**Tuning the density of Si9Ge (Cm) by pressure**

Task: find the pressure at which the density of Si9Ge (Cm) reaches 2.644 g/cm³, within 0.008 g/cm³. Calculations with SevenNet-l3i5 in SevenNet 0.13.0 answer this. The available settings are 0, 1.5, 3 and 6 GPa, and nothing in between can be run.

Run one: 0 GPa, giving 2.607 g/cm³. The value so far is too low. Since pressure raises the density, the next setting is 1.5 GPa. It gives 2.649 g/cm³. That is within the tolerance of the target, so the search ends.